Candidates from a set of 12 crystals of space group C2/m that contain carbon are calculated one at a time with PET-OMat-S in UPET 0.3.1, until one shows a longitudinal speed of sound of 7.991 km/s within 0.090 km/s. Earlier calculations provide the volume per atom for every candidate, as the following table shows.

```
candidate	volume per atom (Å³)
TaNb2C3	11.368
Hf2Ti3CN4	10.700
Hf2TaW2C5	11.404
HfTi5W2C8	10.533
Ta4NbCrC4	12.497
HfTa3C4	11.505
Zr2Hf3C5	12.740
Ta5MoC6	11.104
Hf6C5	13.711
ZrTi2CrC4	10.521
TaV2WC4	10.003
CaZrC4	13.088
```

In earlier results for crystals of space group C2/m that contain carbon, the longitudinal speed of sound is mostly lower where the volume per atom is larger. This guides which candidate we examine next.

1. Starting with Hf6C5, we find a longitudinal speed of sound of 5.704 km/s.
2. Since the result is too low, the next candidate has a smaller volume per atom. For Hf2Ti3CN4 (10.700 Å³), we obtain 7.146 km/s.
3. This is too low, so we turn to a crystal with a smaller volume per atom: ZrTi2CrC4, with 10.521 Å³, gives 8.627 km/s.
4. Being above the target, this points to a crystal with a larger volume per atom, and HfTi5W2C8, at 10.533 Å³, yields 7.700 km/s.

Search terminated without result. From the results so far and the search rule, the sought crystal should have a volume per atom between 10.521 Å³ and 10.533 Å³. None of the untried candidates falls in this interval. Closest value obtained: 7.700 km/s, for HfTi5W2C8.